Which biaxial strain in the (001) plane gives BaTe (rock salt) a minimum direct gap of 1.668 eV, to within 0.009 eV? PBEsol runs in Quantum ESPRESSO settle this. The accessible settings are limited to -2, -1, 0, +1 and +2 %.

The search starts at 0 %, which gives 1.797 eV. This is too high, and one run does not show which way to go. A second run at −2 % gives 1.662 eV. This lies within the tolerance of the target, so no further run is needed. Total: two runs.